The question was which of these 11 crystals that contain aluminium has a minimum direct gap of 2.127 eV, give or take 0.100 eV. I ran the candidates one by one with PBEsol in CP2K 2026.2. Below is what earlier calculations give for the mean nearest-neighbour distance of each candidate.

```
candidate           structure  mean nearest-neighbour distance (Å)
ScAlO3                 I4/mcm                               1.9108
CsRbAl2Cl6              F-43m                               2.6616
Al2InSbAs2                 Cm                               2.5373
LaAl2BiO6              P4/mmm                               2.0507
GaAlSb2                   R3m                               2.6807
YAlO3        cubic perovskite                               1.9976
Al2Ga3InP6                 Cm                               2.3783
Sc2AlInN4               I-4m2                               2.1372
AlGaAsP                  Pmm2                               2.4081
Al2GaInAs3P              Amm2                               2.4731
AlBiO3                    R3c                               1.9986
```

I chose by mean nearest-neighbour distance. In earlier results for crystals that contain aluminium, crystals with a larger mean nearest-neighbour distance mostly have a smaller minimum direct gap.

1. First up was ScAlO3. The result was 2.732 eV.
2. That is too high, so I picked a crystal with a larger mean nearest-neighbour distance: AlBiO3, at 1.9986 Å. It gave 2.658 eV.
3. The last two results, on a straight line, call for a mean nearest-neighbour distance near 2.6286 Å. Among the remaining crystals, CsRbAl2Cl6 is closest with 2.6616 Å. Its result was 2.168 eV.

CsRbAl2Cl6 hits the target at 2.168 eV, after three runs.